# Which of the crystals that contain niobium comes closest to a target formation energy

To find a crystal among 14 crystals that contain niobium with a formation energy of 0.2828 eV/atom (within 0.0300 eV/atom), I calculated candidates one at a time using PBE in GPAW 26.7.0.

Based on earlier calculations, the candidates have the following mean nearest-neighbour distance:

| candidate | structure | mean nearest-neighbour distance (Å) |
|---|---|---|
| NbV2Al | Ama2 | 2.52 |
| TaNbSi4 | F222 | 2.56 |
| Nb2BiAsS4 | P-3m1 | 2.54 |
| Ta2Nb | P-3m1 | 2.85 |
| TiNbSi3Ge | C2 | 2.58 |
| NbBi | I4_1md | 2.89 |
| HfNbSi2Ge2 | C2 | 2.64 |
| NbCo3 | Cu3Au type | 2.57 |
| Nb8Al2C3N3 | P-3m1 | 2.27 |
| Nb2Al5Ga | C222 | 2.71 |
| NbCu | P4/mmm | 2.76 |
| Ta3Nb | Cmmm | 2.87 |
| Ti7NbC4 | R3m | 2.11 |
| TaNbSbAs | Imm2 | 2.67 |

Going by earlier results for crystals that contain niobium, those with a larger mean nearest-neighbour distance mostly have a higher formation energy. This guides which one to try.

A first run on TaNbSi4 yields -0.4887 eV/atom.

Too low. Moving to a larger mean nearest-neighbour distance, the next candidate is Ta3Nb at 2.87 Å, giving 0.0036 eV/atom.

Since the result is below the target, I picked NbBi, with a larger mean nearest-neighbour distance of 2.89 Å, and got 0.2706 eV/atom.

Close enough: this is the crystal that was wanted.